The task is to find, among 14 crystals that contain zinc, a crystal with a formation energy of -0.7515 eV/atom, to within 0.0600 eV/atom. Each candidate is calculated separately with PBEsol in GPAW. The table below lists the mean nearest-neighbour distance of each candidate from earlier calculations.

```
candidate	structure	mean nearest-neighbour distance (Å)
Zn3O4	Fd-3m	1.96
MgSc4ZnS8	F-43m	2.43
MgZn5S6	R3	2.33
ZnGa2S4	I-42m	2.31
Zn4Cd2Hg2P4Br3Cl	Fmm2	2.42
Zn3Pb3Te5Se	P3m1	2.76
ZnSiO3	R-3	1.82
Zn4Te2SeS	Amm2	2.44
Zn4SiSn3As8	C2	2.43
Zn3SeS2	P3m1	2.34
Zn3HgSe4	P3m1	2.47
ZnSnSbP	I2_12_12_1	2.49
ZnPbSeS	P4/mmm	2.79
MgZnTe2	R3m	2.67
```

Among crystals that contain zinc, a larger mean nearest-neighbour distance has mostly gone with a higher formation energy in earlier results. The search uses this to choose candidates. First we calculate Zn3Pb3Te5Se: the formation energy is -0.2608 eV/atom. The value is too high. ZnSnSbP, with a smaller mean nearest-neighbour distance of 2.49 Å, comes next and gives -0.0577 eV/atom. The result for ZnSnSbP moved away from the target, against the rule of thumb. The mean nearest-neighbour distance is therefore not all that counts, and the search goes on. We need a lower value and therefore a smaller mean nearest-neighbour distance. The next candidate, ZnGa2S4 (2.31 Å), yields -0.7496 eV/atom. This crystal meets the target of -0.7515 eV/atom, and the search stops here.